## Selecting the biaxial strain in the (001) plane for a given volume per atom in ReWO6 (P4/mmm)

Calculations with SevenNet-0 in SevenNet are used to find the biaxial strain in the (001) plane at which the volume per atom of ReWO6 (P4/mmm) matches 13.82 Å³, with a tolerance of 0.03 Å³. Runs were possible at -0.75, 0, +0.75 and +1.5 % only, and the discussion below is confined to these settings.

The first calculation, at 0 %, gives 14.01 Å³. At -0.75 %, the calculation gives 13.83 Å³. This setting was selected because the preceding value was too high and because stretching a crystal usually gives it more volume. As this value is within the tolerance of the target, the search is concluded, having required two runs in total.